The question here is which pressure gives BaS (rock salt) a density of 4.659 g/cm³, within 0.030 g/cm³. I calculated it with PBEsol in Quantum ESPRESSO. I have 0, 2, 4 and 6 GPa to choose from when setting up runs, and nothing in between.

Starting at 4 GPa, I get 4.747 g/cm³. The result so far is too high. Since pressure raises the density, I moved to 0 GPa, which gives 4.412 g/cm³. The results at 0 GPa and 4 GPa fall on either side of the target. A run at 2 GPa gives 4.589 g/cm³. Between 2 GPa and 4 GPa there is no further setting to try, and neither result is close enough to 4.659 g/cm³. The nearer of the two is 2 GPa, at 4.589 g/cm³. If the result changed linearly between them, the target would be reached near 2.9 GPa.